**Searching crystals that contain beryllium for a given minimum direct gap**

Which of these 12 crystals that contain beryllium reaches a minimum direct gap of 4.5 eV, to within 0.1 eV? Candidates were calculated one by one, HSE06 in VASP.

The table lists the mean nearest-neighbour distance for each candidate, from previous calculations.

| candidate | structure | mean nearest-neighbour distance (Å) |
|---|---|---|
| ZnBeS2 | Pmc2_1 | 2.166 |
| ZnBeSe2 | I-42d | 2.296 |
| Be2Cd3Se4S | I-4m2 | 2.437 |
| BeHg2PbTe4 | R3m | 2.732 |
| BeTe | zinc blende | 2.437 |
| BeS | P4_2/mnm | 2.081 |
| MgBe2As2 | P-3m1 | 2.381 |
| BeO | rock salt | 1.804 |
| NaBeBi | P6_3/mmc | 2.772 |
| MgBe3Ge4P8 | C2 | 2.228 |
| MgBeCd2Te4 | P3m1 | 2.679 |
| ZnBePbSe3 | P3m1 | 2.433 |

Previous results for crystals that contain beryllium say that a larger mean nearest-neighbour distance mostly means a smaller minimum direct gap, at least within this group. The search relies on that.

The first run, for BeO, gives 10.8 eV. Above target, so the next candidate has a larger mean nearest-neighbour distance: Be2Cd3Se4S at 2.437 Å. It gives 2.0 eV. Fitting a line through the last two results gives a mean nearest-neighbour distance of roughly 2.257 Å. Of the remaining crystals, MgBe3Ge4P8 comes closest with 2.228 Å, and gives 1.9 eV. For MgBe3Ge4P8 the value moved away from the target. The tendency with mean nearest-neighbour distance does not hold here. Since the value is too low, a smaller mean nearest-neighbour distance is needed. BeS, with 2.081 Å, gives 4.9 eV. From a straight-line estimate the target should lie at a mean nearest-neighbour distance of about 2.101 Å. Next is ZnBeS2 (2.166 Å), giving 4.5 eV. This crystal meets the target within the tolerance. Total: five runs.